# Tuning the lattice parameter b of AlInAsP (Pmm2) by share of As replaced by Sb

At which share of As replaced by Sb does the lattice parameter b of AlInAsP (Pmm2) reach 12.38 Å, within 0.03 Å? Calculations with r2SCAN in the unnamed code answer this. Calculations can be done at 0, 33.3, 66.7 and 100 % and at no other setting.

Starting at 66.7 %, the result is 12.80 Å. The result exceeds the target, and a single run gives no direction. A second run at 100 % yields 13.03 Å. A straight line through the last two runs reaches the target at about 6 %. The nearest setting available is 0 %, which gives 12.38 Å. The result lies close enough to 12.38 Å, so the search stops after three runs.